The question is which of 15 crystals that contain silicon has a band gap of 4.121 eV, within 0.100 eV. The band gap is calculated with LDA in VASP 6.6.1, one candidate at a time. The geometries come from an earlier relaxation with HSE06.

The table gives the known mean atomic mass of each candidate.

```json
[
  {"candidate": "SiGe5N8", "structure": "Pm", "mean atomic mass (u)": 35.9},
  {"candidate": "Ag2SiSe3", "structure": "Cmc2_1", "mean atomic mass (u)": 80.1},
  {"candidate": "SiPbO4", "structure": "F-43m", "mean atomic mass (u)": 49.9},
  {"candidate": "TiSiO4", "structure": "P6_3mc", "mean atomic mass (u)": 23.3},
  {"candidate": "SiGe2SnC4", "structure": "I2_12_12_1", "mean atomic mass (u)": 42.5},
  {"candidate": "Cd4SiGeO8", "structure": "P2/m", "mean atomic mass (u)": 48.5},
  {"candidate": "Cu2SiS3", "structure": "Cmc2_1", "mean atomic mass (u)": 41.9},
  {"candidate": "CdSiN2", "structure": "Pna2_1", "mean atomic mass (u)": 42.1},
  {"candidate": "ZnSiAs2", "structure": "I-42d", "mean atomic mass (u)": 60.8},
  {"candidate": "HfSiO4", "structure": "F-43m", "mean atomic mass (u)": 45.1},
  {"candidate": "GeSiC2", "structure": "P-4m2", "mean atomic mass (u)": 31.2},
  {"candidate": "Si3Ge4SnC8", "structure": "Fmm2", "mean atomic mass (u)": 36.8},
  {"candidate": "Ti3SiO8", "structure": "P3m1", "mean atomic mass (u)": 25.0},
  {"candidate": "SiGeO4", "structure": "P2_1", "mean atomic mass (u)": 27.5},
  {"candidate": "SiGeN2O", "structure": "Cc", "mean atomic mass (u)": 28.9}
]
```

Among crystals that contain silicon, a higher mean atomic mass has mostly come with a smaller band gap in earlier results, which guides the selection.

1. The first candidate is Cu2SiS3, with a band gap of 1.279 eV.
2. This result is too low, so a crystal with a lower mean atomic mass is taken next: Ti3SiO8, with a mean atomic mass of 25.0 u. It gives 3.323 eV.
3. Since the result is too low, TiSiO4 is taken next, with its lower mean atomic mass of 23.3 u. It gives 4.094 eV.

The crystal sought is thus found, its value meeting the target of 4.121 eV within the tolerance.